The task is to find, among 12 crystals with the Heusler structure that contain tin, one whose lattice parameter a equals 5.975 Å within 0.020 Å. Calculations with PBEsol in VASP are done one candidate at a time.

For every candidate, the mean atomic mass is already known. The table lists it.

```
candidate  mean atomic mass (u)
LiNi2Sn                      61
TiFe2Sn                      70
Cu2AgSn                      88
LuNi2Sn                     103
Ni2ReSn                     106
Ni2AuSn                     108
NiAu2Sn                     143
YCu2Sn                       84
Co2NiSn                      74
NiCu2Sn                      76
NiAg2Sn                      98
YPd2Sn                      105
```

For crystals with the Heusler structure that contain tin, earlier results indicate that the mean atomic mass and the lattice parameter a tend to rise together. This informs which candidate to try. First, Cu2AgSn is calculated. Its lattice parameter a is 6.259 Å. The value is too high. A lower mean atomic mass is called for, so LiNi2Sn comes next (61 u). The result is 5.919 Å. The last two results define a straight line. It reaches the target at a mean atomic mass of about 65 u. Among those left, TiFe2Sn is closest, at 70 u, and gives 5.959 Å. This crystal meets the requirement, and the search ends.